How strain along [010] under uniaxial stress controls the band gap of Cd4TeSeS2 (Cm)

Goal of this search: a band gap of 0.506 eV for Cd4TeSeS2 (Cm), with a tolerance of 0.010 eV. The setting varied is strain along [010] under uniaxial stress. Calculations use PBEsol in VASP 6.6.1. Only a limited set of settings is available. It consists of -1.5, 0, +1.5 and +3 %.

The search begins at +1.5 %, with a result of 0.452 eV. Too low, then. With one run, the direction is not yet clear. We try -1.5 % next and get 0.295 eV. A straight line through the last two runs reaches the target near +2.5 %. The closest available setting is +3 %. It gives 0.500 eV. It meets the tolerance. In total the search took three runs.